Tuning the maximum atomic spin moment of MnWMoB2 (Cmmm) by biaxial strain in the (001) plane

This search determines the biaxial strain in the (001) plane that gives MnWMoB2 (Cmmm) a maximum atomic spin moment of 1.73 μB within 0.01 μB. Each run is a PBEsol calculation in GPAW. The available settings are limited to -2.25, -1.5, -0.75 and 0 %.

The first run, at 0 %, gives 1.78 μB.

The first run used the setting at one end of the range. Its value was too high. Only settings on one side are left, so −0.75 % is next. It gives 1.73 μB. With this result the target of 1.73 μB is met within the tolerance, after two runs in total.